Target: a mean nearest-neighbour distance of 2.6905 Å (tolerance 0.0020 Å) for SnSe2 (CdI2 type), adjusted through the shear strain between [11-20] and [1-100]. Method: PBE+D3(BJ), VASP. Within this data set, the setting takes the values 0, +2.25, +4.5 and +6.75 % only.

Starting at 0 %, the calculation gives 2.7314 Å. A value that is too high at the very end of the range leaves only the settings on one side to be tried, and the search accordingly moved to +2.25 %, where the result was 2.7171 Å. The last two results, connected by a straight line, meet the target at about +6.4 %. At +6.75 %, the closest available setting, the result is 2.6900 Å. The deviation from the target of 2.6905 Å is within the tolerance, and the search ends after three runs.

Table of all runs, in order of execution:

```
strain (%),mean nearest-neighbour distance (Å)
0,2.7314
2.25,2.7171
6.75,2.6900
```